## A crystal of specified minimum direct gap from crystals of space group I-4

Among 8 crystals of space group I-4, one with a minimum direct gap of 1.3 eV, within 0.2 eV, is sought. Candidates are calculated one at a time with PBEsol in VASP 6.6.1. The mean nearest-neighbour distance of each candidate is known from earlier calculations:

```
candidate   mean nearest-neighbour distance (Å)
LiZnPS4                                  2.1426
NaLiAsPN4                                1.8212
GaInCu2Te4                               2.5920
HfHg2Se4                                 2.5645
Cd5Te4Se                                 2.7286
ZrGe5Pb4                                 2.6916
BNO4                                     1.3962
BeMoO4                                   1.6398
```

The choice is guided by earlier results for crystals of space group I-4: where the mean nearest-neighbour distance is larger, the minimum direct gap is mostly smaller. For GaInCu2Te4, the first candidate, the minimum direct gap is 0.2 eV. To bring the value up, LiZnPS4 with a smaller mean nearest-neighbour distance (2.1426 Å) is calculated next: 3.0 eV. A straight line through the last two points calls for a mean nearest-neighbour distance of about 2.4154 Å. HfHg2Se4, whose mean nearest-neighbour distance is 2.5645 Å, comes nearest and gives 1.4 eV. The result is within the tolerance, and this crystal is the one sought.